# Screening crystals of space group P-3m1 for a chosen maximum zone-centre phonon frequency without LO shift

We seek a crystal among 13 crystals of space group P-3m1 with a maximum zone-centre phonon frequency without LO shift of 762.53 cm⁻¹, within 20.00 cm⁻¹. The maximum zone-centre phonon frequency without LO shift is computed for one candidate at a time. The calculations use r2SCAN in the unnamed code. Below, each candidate appears with its known mean atomic mass.

```
candidate  mean atomic mass (u)
TaWC2                      97.2
ScAl2GaO6                  26.5
Ti2TaC2N                   52.5
LiAuB2C2                   41.6
Al3Cu2                     41.6
Ga3Cu2                     67.3
In3Cu2                     94.3
NbRuN2                     55.5
TaVC2                      64.0
Zr2HfN3                    67.2
In3Ni2                     92.4
AgAuSn2                   135.6
Sr2MgS3                    49.3
```

We limit the rule to crystals of space group P-3m1. For these, earlier results show that a higher mean atomic mass mostly means a lower maximum zone-centre phonon frequency without LO shift. The next candidate is chosen accordingly.

The first candidate is AgAuSn2. Its maximum zone-centre phonon frequency without LO shift comes out as 162.31 cm⁻¹.

The value is too low. We choose TaVC2, whose mean atomic mass is lower, at 64.0 u. It returns 653.78 cm⁻¹.

A linear estimate asks for a mean atomic mass of about 48.2 u. Of the remaining crystals, Sr2MgS3 is nearest, with 49.3 u. This gives 316.23 cm⁻¹.

Sr2MgS3 breaks the rule of thumb. Its result moved away from the target. The mean atomic mass does not settle the matter alone. We keep searching. To raise the result, a candidate with a lower mean atomic mass is selected: ScAl2GaO6 (26.5 u), giving 770.94 cm⁻¹.

The result meets 762.53 cm⁻¹. So this crystal is the answer.